Band gap of SiGe (zinc blende) as a function of biaxial strain in the (001) plane

For SiGe (zinc blende), the band gap depends on biaxial strain in the (001) plane. Which value gives 0.438 eV, within 0.008 eV? PBE calculations in CP2K 2026.2 decide. The choice of settings is fixed. Calculations can be done at -1.5, -1, -0.5 and 0 %, and at no other values.

First try: 0 %. This gives 0.601 eV. Because the first run sat at the end of the range and came out too high, only one side can be searched. −1 % is tried next. It yields 0.490 eV. Draw a straight line through the last two results. It hits the target at about −1.47 %. We run the nearest setting, −1.5 %, and get 0.438 eV. The result matches 0.438 eV within the tolerance. We stop here.

For reference, every run is listed below in sequence.

```
strain (%)  band gap (eV)
0                   0.601
−1                  0.490
−1.5                0.438
```